## Screening of crystals that contain cadmium for a target bulk modulus

The aim of this search is to identify, among 8 crystals that contain cadmium, one whose bulk modulus equals 47.8 GPa to within 2.0 GPa. Each candidate was calculated individually with MACE at the MACE-MPA-0+D3(BJ) level. The mean nearest-neighbour distance of each candidate, as known from earlier calculations, is listed in the table below.

| candidate | structure | mean nearest-neighbour distance (Å) |
|---|---|---|
| Zn5CdTeSeS4 | Cm | 2.38 |
| CdO | wurtzite | 2.21 |
| Zn2Cd2GePbO8 | Pmm2 | 2.02 |
| MgCd2Te2Se | Cm | 2.67 |
| MgZn3CdTe5 | R3m | 2.68 |
| MgZnCd2Te4 | Cm | 2.74 |
| Zn5CdTe2S4 | Cm | 2.40 |
| Cd3Hg2SeS4 | R3m | 2.56 |

Among crystals that contain cadmium, a larger mean nearest-neighbour distance has in earlier results mostly gone with a lower bulk modulus. The selection of candidates was guided accordingly.

The first candidate is MgZnCd2Te4, for which the bulk modulus comes out at 41.5 GPa.

The value lies below the target. The next candidate, MgZn3CdTe5, has a smaller mean nearest-neighbour distance of 2.68 Å and yields 47.1 GPa.

The search thus ends with this crystal, whose value agrees with the target of 47.8 GPa within the tolerance.